**Minimum direct gap of V2WO8 (Cmm2) as a function of biaxial strain in the (001) plane**

The question here is at which biaxial strain in the (001) plane the minimum direct gap of V2WO8 (Cmm2) comes within 0.008 eV of 1.934 eV. I answered it with LAK calculations in VASP. All calculations start from structures that I relaxed earlier with r2SCAN. Only the settings -1, -0.5, 0, +0.5 and +1 % are open to calculation here.

At 0 %, the first run gives 1.911 eV.

Too low, but from one run alone I could not tell which way to move. A second run at +0.5 % gives 1.859 eV.

The step took the result away from the target, so I tried -0.5 % instead, which gives 1.953 eV.

I stopped without a setting that matches. The target, 1.934 eV, falls between the results at -0.5 % and 0 %, which are adjacent, and neither is close enough. The nearest result belongs to -0.5 % and is 1.953 eV. Joining the two results by a straight line, I estimate that 1.934 eV would be reached at about -0.27 %.